Calculations with r2SCAN in the unnamed code are used to find the strain along [0001] under uniaxial stress at which ReB2 (P6_3/mmc) has a basal-plane phonon-limited resistivity at 300 K of 12.20 μΩ cm, within 0.05 μΩ cm. Runs are possible only at the following settings: -1, -0.5, 0, +0.5 and +1 %.

The initial calculation is performed at 0 % and yields 12.68 μΩ cm.

The value lies above the target. To establish the direction, a further run is made at -1 %, which gives 12.23 μΩ cm.

This lies within the tolerance of the target, and the search is stopped here.